We look for the pressure that brings the linear thermal expansion coefficient at 300 K of HfO2 (P4_2/nmc) to 9.3 ×10⁻⁶/K, within 0.1 ×10⁻⁶/K, using PBEsol calculations in Quantum ESPRESSO. We can compute the crystal only at 0, 2.5, 5 and 7.5 GPa.

A first calculation at 0 GPa yields 10.4 ×10⁻⁶/K. No setting lies past the first one, and that first run gives a value that is too high. The search therefore turns to the remaining side and tries 5 GPa, which produces 8.5 ×10⁻⁶/K. A straight line through the last two runs reaches the target at about 2.9 GPa. The nearest available setting is 2.5 GPa, and it gives 9.3 ×10⁻⁶/K. That is within the tolerance, so the search stops here.